## A wanted maximum zone-centre phonon frequency without LO shift among crystals that contain lithium: search notes

Among 11 crystals that contain lithium, I want the one whose maximum zone-centre phonon frequency without LO shift comes to 211 cm⁻¹ within 6 cm⁻¹. The maximum zone-centre phonon frequency without LO shift is calculated with optB86b-vdW in VASP, candidate by candidate.

For each candidate the mean nearest-neighbour distance is already known from earlier calculations, as follows.

<table>
<tr><th>candidate</th><th>structure</th><th>mean nearest-neighbour distance (Å)</th></tr>
<tr><td>LiAg</td><td>CsCl type</td><td>2.72</td></tr>
<tr><td>LiAu</td><td>CsCl type</td><td>2.68</td></tr>
<tr><td>LiIn</td><td>Fd-3m</td><td>2.97</td></tr>
<tr><td>LiPt</td><td>CsCl type</td><td>2.54</td></tr>
<tr><td>LiGa</td><td>Fd-3m</td><td>2.69</td></tr>
<tr><td>LiIn2Pt</td><td>Heusler</td><td>2.85</td></tr>
<tr><td>Li2Sn</td><td>antifluorite</td><td>2.84</td></tr>
<tr><td>LiPb</td><td>Fd-3m</td><td>3.20</td></tr>
<tr><td>LiPd</td><td>CsCl type</td><td>2.57</td></tr>
<tr><td>Li2ZnIr</td><td>F-43m</td><td>2.59</td></tr>
<tr><td>LiAl</td><td>Fd-3m</td><td>2.75</td></tr>
</table>

My choice follows earlier results for crystals that contain lithium, in which a larger mean nearest-neighbour distance mostly came with a lower maximum zone-centre phonon frequency without LO shift. First candidate: LiAu. Its maximum zone-centre phonon frequency without LO shift comes out as 340 cm⁻¹. Too high, so next a crystal with a larger mean nearest-neighbour distance: LiIn, at 2.97 Å. It gives 275 cm⁻¹. The result is too high. Next is LiPb, with a mean nearest-neighbour distance of 3.20 Å, which is larger. It gives 213 cm⁻¹. This crystal meets the target of 211 cm⁻¹, and the search is over.